Matching a required mean nearest-neighbour distance within a set of crystals of four elements

This record covers a search among 10 crystals of four elements for a mean nearest-neighbour distance of 2.2697 Å within 0.0200 Å. The mean nearest-neighbour distance of each candidate was calculated individually, using r2SCAN in the unnamed code.

For all candidates, the mean atomic mass was available beforehand, as listed below.

```
candidate    structure  mean atomic mass (u)
NaGa2AgTe4         I-4                  97.6
Zn2CdTe2O           Cm                  85.7
Ti3Nb3Al2C4      P-3m1                  43.7
BePbAsP            R3m                  80.5
MgBeSi2As4         I-4                  48.6
Ti3Mo3C2N4       P-3m1                  42.6
ZrTiNbN3          P3m1                  45.7
Mn6NiIrN2       P4/mmm                  60.9
ZrTi3Co4Sb4      P-43m                  79.8
PtPb3Te2Se2         Pm                 153.7
```

For crystals of four elements, earlier results indicated that the mean nearest-neighbour distance was mostly larger where the mean atomic mass was higher. The search made use of this.

Run one was done for ZrTi3Co4Sb4 and gave 2.5474 Å. To bring the value down, a lower mean atomic mass was needed. Ti3Mo3C2N4, at 42.6 u, was calculated and returned 2.1613 Å. Drawing a straight line through the last two points gave a mean atomic mass of about 53.0 u. MgBeSi2As4, with 48.6 u, was nearest among those left and yielded 2.3547 Å. With the result too high, the search moved to a lower mean atomic mass: Ti3Nb3Al2C4 (43.7 u), which gave 2.2633 Å. The result met the target of 2.2697 Å within the tolerance, so this was the crystal being sought.